Here we search 10 crystals of the Cu3Au type for a maximum zone-centre phonon frequency without LO shift of 216.08 cm⁻¹, allowing 4.00 cm⁻¹ either way. Every calculation is a SevenNet-l3i5 run in SevenNet, made for one candidate before moving on.

Each candidate's mean atomic mass is available in advance, and the values are set out below.

\begin{tabular}{lr}
\hline
candidate & mean atomic mass (u) \\
\hline
ZnAu3 & 164.07 \\
ZnCu3 & 64.00 \\
FePd3 & 93.78 \\
MnCu3 & 61.39 \\
HfRh3 & 121.81 \\
YSn3 & 111.26 \\
Ir3Si & 151.19 \\
ZnAg3 & 97.25 \\
ScGa3 & 63.53 \\
ZnPt3 & 162.66 \\
\hline
\end{tabular}

In earlier results for crystals of the Cu3Au type, those with a higher mean atomic mass have mostly had a lower maximum zone-centre phonon frequency without LO shift, so we choose candidates with this in mind. The first candidate is ZnCu3, whose maximum zone-centre phonon frequency without LO shift comes out at 240.04 cm⁻¹. Since the value is too high, we choose FePd3, with a higher mean atomic mass of 93.78 u, and obtain 213.96 cm⁻¹. This crystal is therefore the one we wanted, found after two runs.